This section seeks the thickness of a film with (100) faces for which SnO2 (rutile) attains a minimum direct gap of 2.70 eV, allowing a deviation of 0.02 eV. The minimum direct gap is calculated with HSE06@PBE using GPAW. Prior to these calculations, the crystal structures were relaxed with PBE. Runs were possible at 7.2, 9.7, 12.1 and 14.5 Å only, and the discussion below is confined to these settings.

The search begins at 7.2 Å, where the result is 3.10 eV. An extreme setting was chosen for the first run, and the result exceeds the target. Consequently the search is confined to one side of the range. The next run, at 12.1 Å, returns 2.80 eV. The value moved towards the target but did not reach it. A calculation further along, at 14.5 Å, gives 2.71 eV. With this result, the target of 2.70 eV is met within the tolerance, and the search concludes after three runs.